The target is a density of 3.5 g/cm³, within 0.2 g/cm³, and the candidates are 12 crystals that contain gallium. Calculations with PBE in VASP are run for one of them at a time.

We already know the mean atomic mass of all candidates, as follows.

| candidate | mean atomic mass (u) |
|---|---|
| GaCo (rock salt) | 64 |
| GaB3Sb4 (P3m1) | 74 |
| AlGa3P4 (Pmm2) | 45 |
| Ga2SnO (P4/mmm) | 69 |
| Ga2InN3 (I-4m2) | 49 |
| GaAs5 (P-62m) | 74 |
| Na2GaCl3 (P4/mmm) | 37 |
| CrGa4 (Im-3m) | 66 |
| GaRe2Sb3 (P-3m1) | 135 |
| Ga3H (Fm-3m) | 53 |
| Al5GaAs6 (Pm) | 55 |
| GaCd (CsCl type) | 91 |

In earlier results for crystals that contain gallium, the mean atomic mass and the density mostly rise together: a higher mean atomic mass tends to come with a higher density. This informs which candidate we take. The search begins with Ga2SnO, whose density turns out to be 6.5 g/cm³. The result exceeds the target. Next comes AlGa3P4, with a lower mean atomic mass of 45 u, and it gives 3.6 g/cm³. The search is complete after two runs, since this crystal meets the requirement.